## Finding the share of Br replaced by Cl that gives Zn2PBr (P3m1) a chosen volume per atom

The volume per atom of Zn2PBr (P3m1) should come to 23.18 Å³, within 0.08 Å³. The question is which share of Br replaced by Cl achieves this. Runs with PBE+D3(BJ) in the unnamed plane-wave code are used to find out. The search is limited to 0, 33.3, 66.7 and 100 %. Runs cannot be made at any other setting.

The search starts at 0 %. The result is 23.41 Å³. No setting lies past the one used first. That first value was too high. The search can therefore move in one direction only. It moves to 66.7 %, which gives 22.60 Å³. A straight line through the last two runs reaches the target at about 19 %. The nearest available setting is 33.3 %. It gives 23.03 Å³. The target, 23.18 Å³, sits between two neighbouring settings. These are 0 % and 33.3 %. Each result is outside the tolerance. 33.3 % gives the nearer value, 23.03 Å³. Interpolating between them gives roughly 20 %.